We search 9 crystals that contain boron for one with a band gap of 0.4 eV, within 0.1 eV, and calculate each candidate in turn with PBEsol+D3(BJ) in SIESTA 5.4.2. A relaxation with PBEsol provides the crystal structures for these calculations. The following table gives the mean atomic mass, known in advance, for each candidate.

```
candidate        mean atomic mass (u)
GaB2Sb3 (Cc)                    76.10
AlInB6N8 (Cm)                   19.92
Al2B2SbAs3 (Cm)                 52.76
AlB2N3 (I-4m2)                  15.10
LaBO3 (Pnma)                    39.54
AlBAs2 (P-4m2)                  46.91
Ga2BP3 (Imm2)                   40.53
AlB3N4 (Pm)                     14.43
GaBSbP (P3m1)                   58.32
```

The choice of candidates follows earlier results for crystals that contain boron, in which those with a higher mean atomic mass mostly show a smaller band gap.

For GaBSbP, the first candidate, we get 0.6 eV. Too high, so we pick GaB2Sb3, with a higher mean atomic mass of 76.10 u, and get 0.4 eV. This crystal matches the target of 0.4 eV, and the search ends.